To determine the biaxial strain in the (110) plane that gives LaEuP2O8 (I-4m2) a volume per atom of 13.646 Å³ (within 0.010 Å³), I performed calculations with PET-OMat-S in UPET. The available data are limited to the settings -2, -1, 0, +1 and +2 %.

I started the search at 0 %, where the value comes out as 13.720 Å³. The value so far is too high. Since stretching a crystal usually gives it more volume, I move to -2 %, which gives 13.572 Å³.

From the last two runs, a linear estimate puts the target at roughly -1.0 %. At -1 %, the nearest available setting, the result is 13.647 Å³. That is close enough to 13.646 Å³, and the search is complete.